## Finding the share of Te replaced by Ge that gives CdTe (wurtzite) the wanted lattice parameter a

We searched for the share of Te replaced by Ge that brings the lattice parameter a of CdTe (wurtzite) to 4.569 Å within 0.007 Å, calculating each setting with r2SCAN in VASP 6.6.1. The available runs are restricted to 0, 5.56, 12.5 and 25 %, and intermediate settings were not computed.

The search began at 0 %, where the value is 4.636 Å. With the first run at an extreme setting giving too high a value, there was only one way to go, and 12.5 % was run next, giving 4.567 Å. With this the target of 4.569 Å is met within the tolerance, and the search is complete. Between the runs, an interpolation places the exact value of 4.569 Å at roughly 12.14 %.